## A target electron affinity among single layers

Using LDA in PySCF, we calculate the electron affinity of 11 single layers one after the other until one of them comes within 0.1 eV of 4.3 eV. Before these calculations, the structures were relaxed with a different method, PBE. Earlier calculations provide the band gap of every candidate, as summarized in the following table.

| candidate | band gap (eV) |
|---|---|
| GeSnSe4 | 0.2 |
| Bi3SbTe3Se3 | 0.5 |
| Ge4Te3Se | 0.9 |
| Sn4Te3Se | 0.7 |
| InS | 1.5 |
| LiCuBr2 | 2.1 |
| Pt2SnTe6 | 0.4 |
| HfSe2 | 0.8 |
| InTe | 1.3 |
| GaBi3Te3Se3 | 0.5 |
| Pt2SnSe6 | 1.1 |

In single layers, as earlier results show, the electron affinity mostly decreases as the band gap becomes larger. This served as our guide in the search.

1. The search begins with Bi3SbTe3Se3. Its electron affinity is 5.2 eV.
2. To bring the value down, we take InTe, which has a larger band gap (1.3 eV). This gives 4.3 eV.

This is the crystal we were looking for, so the search ends here.